Runs with r2SCAN in VASP were made to find the biaxial strain in the (0001) plane at which Ni4Si3Ge (R3) had an in-plane stress of 1.2 GPa, within 0.3 GPa. Calculations could be carried out only at -1, -0.5, +0.5 and +1 %.

The first run, at -1 %, gave -2.8 GPa.

The current value was too low, and more stretching needs more tensile stress. Accordingly, -0.5 % was chosen as the next setting. Its run gave -1.4 GPa.

A straight line through the last two runs reached the target at about +0.43 %. The nearest setting available was +0.5 %, which gave 1.3 GPa.

The tolerance was met at this point, and the search ended.